At which biaxial strain in the (001) plane does CaTiB4C4 (P4/m) have a density of 3.34 g/cm³, within 0.01 g/cm³? Calculations with PBEsol in VASP provide the answer. We cannot choose the setting freely, because runs are possible only at -3, -2, -1 and 0 %.

Our first run is at -3 %. It gives 3.47 g/cm³.

As stretching a crystal usually lowers its density, and the present value is too high, the search moves towards -1 %. With this setting we obtain 3.34 g/cm³.

The result therefore meets the target of 3.34 g/cm³ within the tolerance, and we end the search.